Problem: at which share of Sb replaced by P does the density of InSb (I-4m2) reach 4.94 g/cm³, to within 0.04 g/cm³? This is answered by calculations with PBE in the unnamed code. Restrict the search to 0, 33.3, 66.7 and 100 %, since these are the only settings at which runs can be carried out.

We start at 33.3 % and obtain 5.19 g/cm³. Since the result exceeds the target and one run gives no direction, we next try 66.7 % and obtain 4.93 g/cm³. This is within the tolerance of the target, so the search ends here.